Which of 12 crystals that contain zirconium has a formation energy of −1.59 eV/atom, within 0.10 eV/atom? We calculate the formation energy with PBE in Quantum ESPRESSO, one candidate at a time.

Before we start, it helps to look at the mean nearest-neighbour distance of each candidate, which is known from earlier calculations.

| candidate | mean nearest-neighbour distance (Å) |
|---|---|
| ZrHfCo6B (P4mm) | 2.2307 |
| Zr2WMoN4 (P-6m2) | 2.1141 |
| Zr3S (P6_322) | 2.4742 |
| LaYZr2O7 (Imma) | 2.1547 |
| LiZr2AlO6 (P4/mmm) | 2.1773 |
| Zr2HfCN2 (P3m1) | 2.2923 |
| SrZrTiPbO6 (Pmm2) | 2.0630 |
| ZrNiSi2 (Pmn2_1) | 2.4656 |
| K2ZrB2O6 (R-3m) | 1.7143 |
| BaSrZrTiO6 (F-43m) | 2.1765 |
| Zr2TiN3 (Immm) | 2.2191 |
| ZrMnOsW (I-4m2) | 2.7297 |

Among crystals that contain zirconium, earlier results show that the formation energy is mostly higher when the mean nearest-neighbour distance is larger. This guides our choice of candidate.

First up is BaSrZrTiO6, for which we obtain −3.17 eV/atom. Too low. The next candidate should have a larger mean nearest-neighbour distance, so we take Zr3S, at 2.4742 Å, and get −0.77 eV/atom. If the mean nearest-neighbour distance and the result were linked by a straight line, the target would sit at about 2.3725 Å. We choose Zr2HfCN2, whose mean nearest-neighbour distance of 2.2923 Å is closest, and get −1.52 eV/atom. The search ends with Zr2HfCN2, at −1.52 eV/atom. That meets the target, and it needed three runs.